Target: an ionisation energy of 6.35 eV ± 0.08 eV, among 13 films with (11-20) faces. Each ionisation energy is calculated individually with PBE in VASP. Structure relaxation was done earlier, with PBEsol.

Previous calculations provide the band gap of every candidate, as listed below.

```json
[
  {"candidate": "Al3AsP2(11-20)", "crystal structure": "P3m1", "film": "7.8 Å", "band gap (eV)": 1.3},
  {"candidate": "ZnCdTeSe(11-20)", "crystal structure": "P3m1", "film": "8.6 Å", "band gap (eV)": 1.7},
  {"candidate": "InCuSeS(11-20)", "crystal structure": "P3m1", "film": "6.0 Å", "band gap (eV)": 0.6},
  {"candidate": "NaBiS2(11-20)", "crystal structure": "R-3m", "film": "4.0 Å", "band gap (eV)": 2.3},
  {"candidate": "CaCd2As2(11-20)", "crystal structure": "P-3m1", "film": "8.7 Å", "band gap (eV)": 0.5},
  {"candidate": "LiNbO3(11-20)", "crystal structure": "R3c", "film": "5.1 Å", "band gap (eV)": 3.6},
  {"candidate": "AlIn2P3(11-20)", "crystal structure": "P3m1", "film": "8.1 Å", "band gap (eV)": 1.4},
  {"candidate": "LiGaS2(11-20)", "crystal structure": "P3m1", "film": "15.2 Å", "band gap (eV)": 1.4},
  {"candidate": "Ge(11-20)", "crystal structure": "P6_3/mmc", "film": "12.0 Å, H-capped", "band gap (eV)": 0.9},
  {"candidate": "YAlO3(11-20)", "crystal structure": "R-3c", "film": "10.5 Å", "band gap (eV)": 4.1},
  {"candidate": "Ge2SnTe2Se(11-20)", "crystal structure": "P3m1", "film": "8.4 Å", "band gap (eV)": 0.5},
  {"candidate": "ZnHg4Se5(11-20)", "crystal structure": "R3m", "film": "8.5 Å", "band gap (eV)": 0.8},
  {"candidate": "Sc2CS(11-20)", "crystal structure": "P3m1", "film": "5.6 Å", "band gap (eV)": 1.0}
]
```

The choice of candidate follows a trend seen in earlier results for films with (11-20) faces: a larger band gap mostly comes with a higher ionisation energy.

The first candidate is ZnHg4Se5(11-20), with an ionisation energy of 5.34 eV.

The result is below the target. We move to a larger band gap and try NaBiS2(11-20) (2.3 eV), which gives 4.83 eV.

Contrary to the rule of thumb, NaBiS2(11-20) moved the result away from the target. The band gap alone does not decide. Since the value is too low, we choose YAlO3(11-20), whose band gap is larger at 4.1 eV. The result is 6.53 eV.

From a linear estimate, the target lies at a band gap of about 3.9 eV. Among the candidates left, LiNbO3(11-20) is closest with 3.6 eV, giving 6.31 eV.

This crystal meets the target of 6.35 eV within tolerance, so the search stops.